At which pressure does the lattice parameter a of K2ReCl2F4 (P4/mmm) reach 4.18 Å, within 0.01 Å? We answer this with PBE calculations in GPAW. The settings available for the runs are 0, 1.5, 3, 4.5 and 6 GPa, and no others.

The first run, at 0 GPa, gives 4.33 Å. Our value is too high, and pressure usually shortens the lattice parameters. The search therefore moves to 1.5 GPa, where we get 4.23 Å. The value moved toward the target without reaching it, so we continue to 4.5 GPa and get 4.18 Å. The result matches the target within the tolerance, so we stop here.